The aim of this part of the work was to locate the pressure for which the effective electron mass of K2ScTlBr6 (Fm-3m) equals 1.040 mₑ within a tolerance of 0.020 mₑ. The calculations were carried out with PBE in SIESTA. Structural relaxation had been carried out separately with PBEsol before the properties were computed. Since runs are possible only at 0, 2, 4 and 8 GPa, the answer is restricted to these values.

Starting at 8 GPa, we obtain 0.841 mₑ. The opening run used an extreme setting and fell short of the target. This left settings on only one side to test, so 2 GPa was tried next and yielded 1.052 mₑ. This result, 1.052 mₑ at 2 GPa, lies within the tolerance of the target, so the search ends after two runs.